Screening of crystals of space group P4/nmm for a chosen density

Here the question is which of 14 crystals of space group P4/nmm reaches a density of 14.996 g/cm³ within 0.300 g/cm³, answered by calculating one candidate at a time with SevenNet-l3i5 in SevenNet.

The table that follows gives the mean atomic mass of each candidate, known in advance.

```
candidate  mean atomic mass (u)
WMoSi4                     65.4
ZrPbS                     110.2
CeAgSb2                   122.9
NiPdGe                     79.2
AuPd                      151.7
MnCoS                      48.6
LiZrSiAs                   50.3
TiTa                      114.4
LaAgSb2                   122.6
SrHF                       35.9
NaAlPb                     85.7
LaClO                      63.5
TbCuAs2                    93.1
CdPtPb                    171.6
```

The choice of candidates was guided by earlier results for crystals of space group P4/nmm, in which those with a higher mean atomic mass mostly show a higher density.

For WMoSi4, the first candidate, the result is 7.956 g/cm³.

Below target. Next is AuPd, chosen for its higher mean atomic mass (151.7 u), with the result 15.050 g/cm³.

This crystal is therefore the one sought, and the search ends here.